The task is to find the strain along [010] under uniaxial stress at which Li3VO4 (Pmn2_1) has a transverse strain of 0.337 %, within 0.050 %. The runs use SevenNet-0 in SevenNet. The set of possible settings is fixed. It consists of -1.6, -0.8, +0.8 and +1.6 %.

First run: −1.6 %, giving 0.496 %. Because a crystal that is stretched in one direction usually shrinks across it and the current value is too high, the next setting to try is +0.8 %. This yields −0.241 %. A straight line through the last two runs reaches the target at about −1.08 %. The nearest available setting is −0.8 %. It gives 0.246 %. The search ends without a match. The target 0.337 % falls between the results for −1.6 % and −0.8 %, two neighbouring settings. Neither lies within the tolerance. −0.8 % comes closest, at 0.246 %. Linear interpolation puts the target near −1.09 %.